# Screening crystals of three elements by minimum direct gap

Here we go through 10 crystals of three elements, calculating the minimum direct gap of one at a time with LDA in GPAW, until one reaches 0.713 eV within 0.100 eV. The structures used here come from an earlier relaxation with PBEsol. The known mean atomic mass of each candidate is given in the following table.

| candidate | structure | mean atomic mass (u) |
|---|---|---|
| AlGa5N6 | P3m1 | 38.3 |
| Pb5Te3Se2 | C2/m | 157.7 |
| FeAsCl | Pmn2_1 | 55.4 |
| SiSnC2 | P-4m2 | 42.7 |
| Pb3Te2Se | P-3m1 | 159.3 |
| TiGeO4 | C2 | 30.7 |
| Hf3SnO8 | I-42m | 65.2 |
| Ga4As3P | Pc | 66.8 |
| MgSeO4 | Cmcm | 27.9 |
| BaSb2O6 | P-31m | 53.0 |

Earlier work on crystals of three elements shows that their minimum direct gaps mostly fall as their mean atomic masses grow, so the mean atomic mass of a candidate is a fair guide to its minimum direct gap.

First we calculate AlGa5N6 and obtain 2.331 eV.

Since the value is too high, we move to Ga4As3P, which has a higher mean atomic mass (66.8 u). The result is 0.646 eV.

So this is the crystal that matches the target of 0.713 eV, and the search ends.